Looking for the right maximum zone-centre phonon frequency without LO shift among crystals that contain carbon

Which of 13 crystals that contain carbon has a maximum zone-centre phonon frequency without LO shift of 1135.9 cm⁻¹, within 5.0 cm⁻¹? Calculations with PET-OMAD-S+D3(BJ) in UPET, one candidate at a time, can find out.

Previous calculations supply the bulk modulus for all of the candidates, collected here.

| candidate | bulk modulus (GPa) |
|---|---|
| Si5PbC6 (P3m1) | 196 |
| SnC7 (P-43m) | 285 |
| Si5SnC6 (P3m1) | 202 |
| Si5PbC6 (P31m) | 202 |
| Si5GeC4 (I-4) | 182 |
| TiSiC2 (P3m1) | 189 |
| TiSiC2 (P6_3mc) | 187 |
| SiSnC2 (P6_3mc) | 169 |
| Si7SnC8 (Pm) | 208 |
| HfSi7C8 (Pm) | 205 |
| Si4SnC5 (P3m1) | 199 |
| ZrSi7C8 (Pm) | 203 |
| Si7GeC8 (Pm) | 216 |

A useful pattern holds for crystals that contain carbon in earlier results: a higher bulk modulus mostly comes with a higher maximum zone-centre phonon frequency without LO shift.

Starting with Si4SnC5, the calculation gives 918.4 cm⁻¹. To bring the value up, a crystal with a higher bulk modulus is chosen: SnC7, at 285 GPa. It gives 1138.8 cm⁻¹. Finally, SnC7 hits the mark with 1138.8 cm⁻¹, and no further runs are needed.